## Determination of the pressure at which B8AsPN6 (Pmm2) attains a specified lattice parameter a

The aim is a lattice parameter a of 2.712 Å (tolerance 0.001 Å) for B8AsPN6 (Pmm2), to be reached by adjusting the pressure. All runs are carried out with tblite 0.8.0 at the GFN1-xTB level. The available settings are restricted to 0, 1.5, 3 and 4.5 GPa.

The first run, at 4.5 GPa, gives 2.709 Å. So far the value is too low. It is known that pressure usually shortens the lattice parameters, and the search is therefore moved to 1.5 GPa, where 2.715 Å results. The last two runs, joined by a straight line, put the target at roughly 3.0 GPa. The run is made at 3 GPa, the nearest available setting, and gives 2.712 Å. The result agrees with the target, 2.712 Å, to within the tolerance. The search is therefore stopped.